Using UPET 0.3.1 and PET-OMAD-S, we look for the share of Sn replaced by Ge at which the calculated transverse speed of sound of SiSn (zinc blende) equals 3.41 km/s, allowing a deviation of 0.04 km/s. Keep in mind that runs are available only at 0, 25, 50, 75 and 100 %, so the answer has to be one of these values.

At 75 %, where we start, the calculation gives 3.17 km/s.

That is below the target, but one point is not enough to know in which direction to move. A second run at 50 % gives 2.91 km/s.

The linear estimate based on the last two runs is about 98 %. Since 100 % is the nearest setting we have, we run there and find 3.43 km/s.

This result is within the tolerance, which completes the search.